Among 8 crystals of space group I-42d, one with a band gap of 0.919 eV is sought. The tolerance is 0.040 eV. Calculations run one by one with the unnamed code and HSEsol. Before these calculations, all structures were relaxed with PBEsol.

The candidates and their known mean atomic masses are listed below.

```
candidate  mean atomic mass (u)
InCuTe2                     108
GaCuSe2                      73
Ge2SiN4                      33
AlCuTe2                      86
CdSiP2                       51
GaCuTe2                      97
MgSnP2                       51
CdSiAs2                      73
```

The choice of candidate follows a rule for crystals of space group I-42d. In earlier results, a higher mean atomic mass mostly came with a smaller band gap. Candidate one is CdSiAs2. The calculated value is 1.412 eV. The value is too high. The search moves to a higher mean atomic mass. For AlCuTe2, with 86 u, the result is 2.173 eV. The step to AlCuTe2 went the wrong way. The rule of thumb does not always hold. The mean atomic mass is one factor among others. We are above the target. We pick a crystal with a higher mean atomic mass. That is InCuTe2, with 108 u, and it gives 0.913 eV. The crystal matches the target within the tolerance. No further candidates are needed.